To answer at which biaxial strain in the (0001) plane the volume per atom of TaCu (R-3m) reaches 15.070 Å³ within 0.020 Å³, runs with PBEsol in VASP 6.6.1 are carried out. Within this work, runs are possible at 0, +0.75, +1.5 and +2.25 % and at no other settings.

A first run is made at +2.25 % and gives 15.507 Å³. It is known that stretching a crystal usually gives it more volume. With the present value too high, the next run therefore uses +0.75 %, which yields 15.212 Å³. According to a linear estimate from the last two runs, the target lies near +0.03 %. The closest available setting, 0 %, gives 15.063 Å³. This is within the tolerance, so the search ends here.